For MgTi2O4 (spinel), the mean nearest-neighbour distance should come to 1.965 Å, within 0.002 Å. Calculations with SCAN in VASP determine the pressure needed. Calculations are available only at the following settings: 0, 2.5, 5 and 10 GPa.

We start at 0 GPa and obtain 1.974 Å. So far the result is too high. It is known that pressure usually brings the atoms closer together. The search therefore continues with 5 GPa and obtains 1.955 Å.

A straight line through the last two runs reaches the target at about 2.4 GPa. The nearest available setting is 2.5 GPa, which gives 1.964 Å. With 1.964 Å at 2.5 GPa, the target of 1.965 Å is met. The search took three runs.

The table below lists every run described above, in the order in which it was made.

```
pressure (GPa)  mean nearest-neighbour distance (Å)
0                                             1.974
5                                             1.955
2.5                                           1.964
```